# Finding the pressure that gives TaPtS4 (P2/m) a wanted volume per atom

Here we search for the pressure that gives TaPtS4 (P2/m) a volume per atom of 18.44 Å³, within 0.03 Å³, using PBE+D3(BJ) in VASP. Keep in mind that runs can be done at 0, 0.5, 1 and 1.5 GPa and nowhere in between.

We start at 0 GPa and get 19.10 Å³. The value is too high. Since pressure lowers the volume per atom, the next setting to try is 0.5 GPa, which gives 18.86 Å³.

A straight line through the last two runs reaches the target at about 1.37 GPa. The nearest available setting is 1.5 GPa, which gives 18.44 Å³. This meets the target within the tolerance, and the search ends.